Searching crystals of space group C222 for a target volume per atom

Which of these 11 crystals of space group C222 has a volume per atom of 13.22 Å³, within 0.60 Å³? The volume per atom is calculated for one candidate at a time with PET-OMat-S in UPET. The table below gives the mean atomic mass of each candidate, which is known beforehand.

| candidate | mean atomic mass (u) |
|---|---|
| ZrGe3O8 | 36.43 |
| AuSn2Sb2 | 135.58 |
| Na4Au3PdPb4 | 134.84 |
| TaMo2Si6 | 60.15 |
| AuPdBi8 | 197.52 |
| HfNb3O8 | 48.77 |
| ZrHfSn2S8 | 63.63 |
| Hf8C5N | 107.28 |
| Hf2CoPt3Si4 | 111.35 |
| Zr2CoNi2RuSi4 | 57.22 |
| TiSi3O8 | 21.68 |

In earlier results for crystals of space group C222, the volume per atom was mostly larger where the mean atomic mass was higher. This helps decide which candidate to try.

1. First up is AuSn2Sb2, with a volume per atom of 26.75 Å³.
2. That is too high, so next is a crystal with a lower mean atomic mass. This is ZrGe3O8, at 36.43 u, and it gives 11.79 Å³.
3. By a linear estimate, the target needs a mean atomic mass of about 45.91 u. Among the remaining crystals, HfNb3O8 is closest at 48.77 u. Its result is 13.01 Å³.

HfNb3O8 meets the target with 13.01 Å³, after three runs.